This section identifies which of 14 crystals of space group C2/m reaches a longitudinal speed of sound of 10.4 km/s to within 0.2 km/s. Each candidate is calculated in turn with MACE-MPA-0 in MACE 0.3.16. Earlier calculations give the mean nearest-neighbour distance for every candidate, as listed in the following table.

```
candidate	mean nearest-neighbour distance (Å)
ZrTiCo4Si4	2.35
Ti2W3Si4	2.59
Bi4TeSeO4	2.54
AgAu3Pd4	2.85
Fe3Pt2	2.62
Ge5Se3S2	2.76
Mg4HfSnO8	2.04
Lu2ScAlO6	1.99
Sr2HfSnO6	2.17
Ta6WB7	2.28
YAl4N5	2.02
Al6Pt5Ru	2.60
La2AlGaO6	2.03
Si3GeO8	1.79
```

The choice of candidates follows a trend from earlier results for crystals of space group C2/m: a larger mean nearest-neighbour distance mostly comes with a lower longitudinal speed of sound. The calculation begins with Al6Pt5Ru and yields 4.7 km/s. The value is too low. We therefore turn to Si3GeO8, whose mean nearest-neighbour distance is smaller at 1.79 Å, and obtain 10.4 km/s. With a result matching 10.4 km/s, this crystal is the one sought, identified after two runs.